# Identifying, among films that contain germanium, a crystal with a specified ionisation energy

The search covers 10 films that contain germanium, of which one with an ionisation energy of 6.83 eV, to within 0.10 eV, is required. Each candidate is calculated individually with HSE06@PBE in GPAW 26.7.0. Relaxation of the crystal structures was carried out in advance with PBEsol.

Previous calculations supply the following values of the band gap for the candidates.

```
candidate        crystal structure                     film  band gap (eV)
GeS(11-20)                     R3m                   11.3 Å           1.24
CaLi2GeO4(100)               I-42m                   12.8 Å           5.34
Al2SiGeO7(010)                  Cm                    3.9 Å           2.96
Mg2Si3GeN6(110)                  –  10 Å, Ge at the surface           3.17
Ge2SnTe2Se(010)                 Cm                   10.4 Å           0.69
ZnGeO3(11-20)                  R-3                    7.5 Å           3.70
SiGe5(010)                    Imm2         12.0 Å, H-capped           1.36
ZnGeN2(010)                 P2_1/c                   12.7 Å           2.91
Si4GeSn(010)                  Imm2          6.0 Å, H-capped           1.76
GeSnTeS(11-20)                 R3m                    8.2 Å           1.10
```

In earlier results for films that contain germanium, the band gap and the ionisation energy mostly rise together, those with a larger band gap having a higher ionisation energy. This serves as a guide to the choice.

The first candidate is Al2SiGeO7(010), for which the ionisation energy comes out as 7.10 eV. To lower the result, the search moves to a smaller band gap, selecting ZnGeN2(010) (2.91 eV). The value obtained is 6.83 eV. This identifies the crystal sought, and the search concludes after two runs.